We sought the biaxial strain in the (100) plane at which the strain normal to the plane of RuSn2 (I4/mcm) reaches 0.6 %, within 0.1 %, using r2SCAN calculations in the unnamed plane-wave code. Runs can be carried out only at -1.6, -0.8, +0.8 and +1.6 %, with no intermediate settings.

The search starts at −1.6 % with a result of 1.2 %. With the current value too high, the choice of the next setting follows from the fact that a crystal that is stretched in a plane usually gets thinner across it. Accordingly, −0.8 % is calculated next and yields 0.6 %. The result lies close enough to 0.6 % to fall within the tolerance, and no further runs are needed.